## Which of the crystals of space group I4/m has the wanted bulk modulus

Among 11 crystals of space group I4/m, which one has a bulk modulus of 288 GPa, within 8 GPa? SevenNet-l3i5 calculations in SevenNet 0.13.0 are run for one candidate at a time. The mean nearest-neighbour distance of each candidate is known from earlier calculations. The table lists them.

| candidate | mean nearest-neighbour distance (Å) |
|---|---|
| Zr4HfO10 | 2.21 |
| Ta4C5 | 2.19 |
| CoNi4 | 2.48 |
| Nb4VN5 | 2.12 |
| CdSn4Se5 | 2.92 |
| Sr4CaO5 | 2.52 |
| Ti5Se4 | 2.58 |
| Mg5TeS4 | 2.54 |
| Zr5Se4 | 2.77 |
| Hf5Se4 | 2.76 |
| Ti4CrN5 | 2.09 |

For crystals of space group I4/m, earlier results indicate that the bulk modulus is mostly lower where the mean nearest-neighbour distance is larger. The search uses this to decide which candidate to try.

The first candidate is Hf5Se4. Its bulk modulus is 81 GPa. Too low. Next is a crystal with a smaller mean nearest-neighbour distance, Nb4VN5 at 2.12 Å. Result: 293 GPa. This crystal meets the target. Done.